Finding a crystal with a specified refractive index among crystals that contain chlorine

Which of 11 crystals that contain chlorine has a refractive index of 1.85, within 0.01? This was determined by calculating the refractive index of one candidate at a time in VASP with PBEsol.

Values of band gap known from earlier calculations are listed below for each candidate:

```
candidate    structure  band gap (eV)
Cs2TeBrCl5        I4mm           2.37
Cs2NaLuCl6       Fm-3m           5.36
Cs2TeCl6         Fm-3m           2.58
Li2AgCl3          Immm           2.50
Rb2Ca2BrCl5       Cmmm           4.63
AlCuCl4          P-42c           2.60
Cs2PtI2Cl2        Cmmm           1.39
Cs2SnCl6         Fm-3m           2.61
K3Mo2ClO7     P6_3/mmc           3.32
NaLiAg2Cl4        Pmm2           1.90
Na5LiBr2Cl4         C2           4.50
```

Earlier results for crystals that contain chlorine indicate that those with a larger band gap mostly have a lower refractive index, and the choice was guided by this.

Starting with AlCuCl4, a value of 1.78 is found. The value is too low. A candidate with a smaller band gap, Cs2PtI2Cl2 at 1.39 eV, was calculated next and yields 1.85. The result lies within tolerance, so this is the crystal being searched for.